Screening films with (100) faces that contain oxygen for a target ionisation energy

Calculations with HSE06 in VASP, done for one candidate at a time, are used to find which of 11 films with (100) faces that contain oxygen has an ionisation energy of 9.386 eV, within 0.200 eV. Structural relaxation preceded the calculations and was done with PBEsol.

For each candidate, earlier calculations provide the band gap:

| candidate | crystal structure | film | band gap (eV) |
|---|---|---|---|
| Sn5S2O8(100) | – | 12 Å, S at the surface | 0.7 |
| ZrTiO4(100) | Pmn2_1 | 5.8 Å | 5.7 |
| HfO2(100) | – | 7 Å, O at the surface | 5.3 |
| La2Zn2SbPO2(100) | – | 8 Å, P at the surface | 1.4 |
| AlNO4(100) | P2_1 | 11.6 Å | 3.8 |
| SiO2(100) | P4_12_12 | 7.5 Å | 7.4 |
| Y2TeO2(100) | I4/mmm | 3.9 Å | 2.0 |
| HfWO4(100) | P2_1 | 9.8 Å | 0.9 |
| La2Zn2BiSbO2(100) | – | 8 Å, Bi at the surface | 0.9 |
| KLaTiO4(100) | P4/nmm | 9.5 Å | 4.1 |
| AgIO4(100) | I-42m | 7.8 Å | 1.5 |

In earlier results for films with (100) faces that contain oxygen, those with a larger band gap were mostly the ones with a higher ionisation energy. This is used to pick the next candidate. The first candidate is Y2TeO2(100), with an ionisation energy of 4.967 eV. This is too low, so a crystal with a larger band gap comes next: SiO2(100), whose band gap is 7.4 eV. It gives 9.367 eV. That is close enough to 9.386 eV, so the search stops after two runs.